This part of the data set asks which of 10 films that contain tin has a surface energy of 1.091 J/m², within 0.030 J/m². The surface energy is calculated for one candidate at a time with MACE-MPA-0 in MACE.

Earlier calculations give the mean nearest-neighbour distance for every candidate, as shown in the following table.

| candidate | crystal structure | film | mean nearest-neighbour distance (Å) |
|---|---|---|---|
| Li2SnN2(10-11) | P-3m1 | 10.0 Å | 2.0179 |
| Ge2SnO6(001) | C2/c | 7.9 Å | 1.8253 |
| AuSnAs(100) | C2 | 6.7 Å | 2.5894 |
| Sr2TiSnO6(100) | I4/m | 5.6 Å | 2.0234 |
| GeSnO4(010) | P2_1/c | 4.9 Å | 1.8565 |
| TiSnO4(010) | Cmmm | 13.4 Å | 1.9848 |
| Sr2SnBiP2(110) | P4mm | 6.3 Å | 2.7227 |
| PtSn(11-20) | NiAs type | 4.1 Å | 2.7012 |
| MoSn2(0001) | P6_222 | 12.3 Å | 2.8214 |
| SiSnC2(11-20) | P6_3mc | 8.4 Å | 1.9245 |

Within films that contain tin, previous results show an opposite trend between the two properties: as the mean nearest-neighbour distance increases, the surface energy mostly decreases. The next candidate is chosen with this in mind.

1. The first candidate is Sr2TiSnO6(100), and its surface energy comes out as 0.879 J/m².
2. To bring the result up, the search picks a crystal with a smaller mean nearest-neighbour distance: Ge2SnO6(001) (1.8253 Å). It gives 1.265 J/m².
3. By a linear estimate from the last two results, the target corresponds to a mean nearest-neighbour distance near 1.9146 Å. The closest remaining candidate is SiSnC2(11-20) (1.9245 Å), which yields 1.217 J/m².
4. To bring the result down, the search picks a crystal with a larger mean nearest-neighbour distance: Li2SnN2(10-11) (2.0179 Å). It gives 1.093 J/m².

This is the crystal that was looked for, found after four runs.